Runs with HSE06 in the unnamed code are used to find the shear strain between [11-20] and [1-100] at which the band gap of CdTe (wurtzite) equals 1.48 eV within 0.01 eV. Calculations are available only at the following settings: 0, +1.5, +3 and +4.5 %.

The search begins at 0 %, with a result of 1.54 eV. Starting at an extreme setting gave a value above the target. The remaining candidates therefore all lie on one side, and +1.5 % is tried next. The result is 1.51 eV. From the last two runs, a linear estimate gives about +3.0 %. The closest available setting, +3 %, yields 1.48 eV. The search is complete, since the result now meets the target of 1.48 eV within the tolerance. It used three runs.